We looked for a crystal among 12 crystals that contain tin whose effective hole mass is 0.74 mₑ, with a tolerance of 0.03 mₑ. Each candidate was calculated in turn with rVV10 in VASP. Here are the minimum direct gaps of all the candidates, as found in earlier calculations.

| candidate | structure | minimum direct gap (eV) |
|---|---|---|
| Ge7SnSe7S | Pm | 0.757 |
| Ge4SnTe4S | R3m | 0.748 |
| SnO | Cmce | 1.626 |
| BaSnO2 | Cmc2_1 | 1.332 |
| ZrSn3S8 | P-3m1 | 1.369 |
| MgGeSn2O4 | Pm | 1.937 |
| ZnSn3O4 | P4mm | 1.608 |
| PtSn3S8 | P-3m1 | 1.250 |
| CdSnO2 | P4mm | 1.192 |
| Ge2SnPbSe4 | Pm | 0.621 |
| SnO | Pmn2_1 | 2.057 |
| GeSnO2 | P4mm | 2.083 |

Earlier results for crystals that contain tin show that those with a larger minimum direct gap mostly have a larger effective hole mass. We used this to guide which candidate to try.

1. The first candidate is MgGeSn2O4, and its effective hole mass comes out as 1.17 mₑ.
2. Since this is too high, the next candidate should have a smaller minimum direct gap. We chose ZrSn3S8 (1.369 eV) and got 0.69 mₑ.
3. That falls short of the target. Moving to a larger minimum direct gap, we tried ZnSn3O4 at 1.608 eV, which gives 1.00 mₑ.

In the end the search came up empty. To hit 0.74 mₑ, we would need a crystal whose minimum direct gap is between 1.369 eV and 1.608 eV, going by the trend in our results and the rule we followed. There is no untried candidate in that range, so we stopped after three runs. The closest value we saw was 0.69 mₑ, for ZrSn3S8.